## Determination of the thickness of a film with (001) faces that gives TiSi2 (Fddd) a prescribed work function

Calculations with PBEsol in VASP 6.6.1 are used to find the thickness of a film with (001) faces at which the work function of TiSi2 (Fddd) comes to 3.750 eV, allowing a deviation of 0.008 eV. Only the settings 4.3, 6.4, 8.5 and 10.6 Å are accessible to calculation.

The initial run is made at 8.5 Å. It gives 3.772 eV.

This is too high. Since a single run does not show in which direction to proceed, a second run is made at 10.6 Å. It gives 3.751 eV.

This value lies within the tolerance, so no further runs are needed.